## A target effective electron mass among crystals that contain caesium

Which of the 9 crystals that contain caesium has an effective electron mass of 0.178 mₑ, within 0.030 mₑ, is found by calculating candidates in turn with r2SCAN+D3(BJ) in GPAW. Before these calculations, the structures were relaxed with r2SCAN.

The following table lists the minimum direct gap of each candidate, known from earlier calculations.

| candidate | structure | minimum direct gap (eV) |
|---|---|---|
| CsPbIBr2 | P4/mmm | 1.7 |
| CsCdAs3O6 | R3 | 3.2 |
| CsCaIBr2 | P4/mmm | 5.0 |
| CsZnAs3O6 | R3 | 3.5 |
| CsCdIBr2 | P4/mmm | 1.2 |
| CsHgAs3O6 | R3 | 2.3 |
| Cs2S3 | Cmc2_1 | 1.7 |
| Cs2IBr | P4/mmm | 4.5 |
| CsGeIBr2 | P4/mmm | 0.6 |

In earlier results for crystals that contain caesium, the minimum direct gap and the effective electron mass mostly rise together: a larger minimum direct gap, a larger effective electron mass. This trend guides the search among the candidates. The first candidate is CsCaIBr2. Its effective electron mass comes out at 0.657 mₑ. Too high. Next is a crystal with a smaller minimum direct gap, namely CsCdAs3O6 (3.2 eV), which gives 0.896 mₑ. The rule of thumb fails for CsCdAs3O6, whose result moved away from the target. So the minimum direct gap is not sufficient as a guide, and the search proceeds. To lower the result, CsCdIBr2 is taken next, with a smaller minimum direct gap of 1.2 eV. It gives 0.161 mₑ. This crystal meets the target 0.178 mₑ within the tolerance, so it is the one sought. The search ends after three runs.